Question: which of the 10 crystals of space group R3m has a Fermi velocity of 3.95 ×10⁵ m/s, within 0.20 ×10⁵ m/s? The Fermi velocity is calculated with WC in SIESTA, one candidate at a time. The crystal structures were relaxed beforehand with PBE.

The mean atomic mass of each candidate is already known:

\begin{tabular}{lr}
\hline
candidate & mean atomic mass (u) \\
\hline
AgSnTeSe & 108.3 \\
ZrNbSiB & 55.8 \\
InCuO2 & 52.6 \\
Al2CoCu & 44.1 \\
TaNbCN & 75.0 \\
GaCuO2 & 41.3 \\
AlBSbAs & 58.6 \\
ZnGeAsP & 61.0 \\
VGe2B & 51.8 \\
Si2GeC & 35.2 \\
\hline
\end{tabular}

Earlier results for crystals of space group R3m show that those with a higher mean atomic mass mostly have a higher Fermi velocity. This guides the choice among the candidates.

Run 1, TaNbCN: 7.66 ×10⁵ m/s. Above the target, so the choice moves to a lower mean atomic mass. GaCuO2 (41.3 u) gives 1.75 ×10⁵ m/s. The last two results, joined by a straight line, place the target near a mean atomic mass of 53.8 u. InCuO2, with 52.6 u, comes nearest and gives 1.86 ×10⁵ m/s. Too low. Next candidate, higher in mean atomic mass: ZnGeAsP (61.0 u), with 4.30 ×10⁵ m/s. Linear estimate from the last two results: mean atomic mass about 59.8 u. Closest remaining candidate: AlBSbAs, at 58.6 u. Result: 3.93 ×10⁵ m/s. The target is 3.95 ×10⁵ m/s, and this crystal meets it. Total: five runs.